Which pressure gives TiSnS4 (P3m1) an effective hole mass of 0.738 mₑ, within 0.008 mₑ? Calculations with GLLB-SC in GPAW settle this. A relaxation with PBE+D3(BJ) provides the crystal structures for these calculations. We can run the calculations only at 0, 0.5, 1, 1.5 and 2 GPa.

The first run, at 0 GPa, gives 0.818 mₑ. Our first run sits at an extreme setting, and its value comes out too high. Only settings on one side remain, so we try 0.5 GPa next, which gives 0.771 mₑ. The linear estimate from the last two runs points to about 0.85 GPa, so we run the nearest setting, 1 GPa, and get 0.734 mₑ. The result falls within the tolerance, and we stop after three runs.